## Locating a desired effective electron mass among crystals of three elements

This search covered 8 crystals of three elements and sought an effective electron mass of 0.226 mₑ, within 0.040 mₑ. Each candidate was calculated individually with PBE using VASP 6.6.1.

Values of the band gap from earlier calculations were available for all candidates and are given below.

```
candidate	band gap (eV)
Al3In2P5 (R3m)	1.380
InFeO3 (R32)	0.828
NbAg3Se4 (P-43m)	1.383
Lu2Ge2O5 (P-3m1)	0.788
Sr2ZnS3 (Pnma)	2.432
Rb5AuSb2 (R-3m)	0.627
CuAgBr2 (R3m)	0.385
TiSn3S8 (R-3m)	0.551
```

For crystals of three elements, earlier results indicated that the effective electron mass was mostly larger when the band gap was larger. The choice of candidates followed this trend.

The calculation for NbAg3Se4, the first candidate, yielded 1.223 mₑ.

The result exceeded the target, so a candidate with a smaller band gap was calculated next. For TiSn3S8, with 0.551 eV, the result was 0.628 mₑ.

Since the value exceeded the target, the next candidate was chosen with a smaller band gap. The calculation for CuAgBr2 (0.385 eV) yielded 0.143 mₑ.

The search terminated after three runs without identifying the wanted crystal. Its band gap was constrained by the results and the guiding rule to lie between 0.385 eV and 0.551 eV, yet the untried candidates all lay outside this range. The result closest to it was 0.143 mₑ, obtained for CuAgBr2.